Searching among crystals that contain mercury for a target effective electron mass

This part of the report searches 10 crystals that contain mercury for one with an effective electron mass of 0.08 mₑ, within 0.01 mₑ, and the effective electron mass of each candidate is calculated in turn with PBE in VASP 6.6.1.

The table below gives the band gap for each candidate, taken from earlier calculations.

| candidate | structure | band gap (eV) |
|---|---|---|
| MgZn2HgSe2S2 | P1 | 0.99 |
| Zn2BeHgS4 | P3m1 | 1.05 |
| ZnIn4HgO8 | F-43m | 0.52 |
| MgCd2HgSe4 | Pmm2 | 0.46 |
| HgSO4 | Pmn2_1 | 1.33 |
| ZnCdHg2S4 | Cm | 0.31 |
| Zn7HgSe8 | Pm | 0.64 |
| Zn2Cd2HgSe4S | Cm | 0.33 |
| Mg3HgGe2Se8 | C2 | 0.94 |
| ZnBe5Cd3Hg3S12 | P31m | 0.81 |

For crystals that contain mercury, earlier results indicate that a larger band gap usually goes together with a larger effective electron mass. This helped in deciding which candidate to try.

Starting with Zn2BeHgS4, the effective electron mass comes out as 0.17 mₑ.

The value is above the target, so the search moves to a candidate with a smaller band gap. This is Zn7HgSe8, whose band gap is 0.64 eV, and it gives 0.07 mₑ.

This meets the target of 0.08 mₑ within the tolerance, so the search ends with this crystal after two runs.